The question here is at which biaxial strain in the (0001) plane the density of Ga3InTe2Se2 (P3m1) reaches 5.436 g/cm³, within 0.010 g/cm³. I answered it with PBE+D3(BJ) calculations in VASP. Results can be computed for -2.4, -1.6, -0.8 and 0 %, but not for any other setting.

At 0 %, the first run gives 5.371 g/cm³. So far the result is too low. Since stretching a crystal usually lowers its density, the next setting should be −1.6 %. The run with −1.6 % gives 5.498 g/cm³.

The last two runs define a straight line. This line reaches the target at roughly −0.82 %. The run at the nearest setting, −0.8 %, gives 5.433 g/cm³. This result is within the tolerance of the target. The search ends here.

The following table gives each run in the order of calculation.

```
strain (%)  density (g/cm³)
0                     5.371
−1.6                  5.498
−0.8                  5.433
```